Here we look for a pressure that brings the mean nearest-neighbour distance of Si3GeC6 (R3m) to 1.7534 Å. The tolerance is 0.0008 Å. The runs use GFN1-xTB in tblite 0.8.0. Keep the available settings in mind. They are 0, 2, 4 and 8 GPa, and nothing in between.

The first try is at 0 GPa, and it gives 1.7553 Å. The last value was too high. Since pressure usually brings the atoms closer together, the right move is toward 4 GPa. The result there is 1.7473 Å. The target is somewhere between the runs at 0 GPa and 4 GPa. We pick 2 GPa from that range. The result is 1.7511 Å. Here the search ends without a match. Between the neighbouring settings 0 GPa and 2 GPa, the results bracket 1.7534 Å. Neither is close enough. The closer one is 0 GPa, at 1.7553 Å. A straight-line estimate puts the target at roughly 0.9 GPa.

For reference, the table collects every run described so far. They appear in the order they were made.

| pressure (GPa) | mean nearest-neighbour distance (Å) |
|---|---|
| 0 | 1.7553 |
| 4 | 1.7473 |
| 2 | 1.7511 |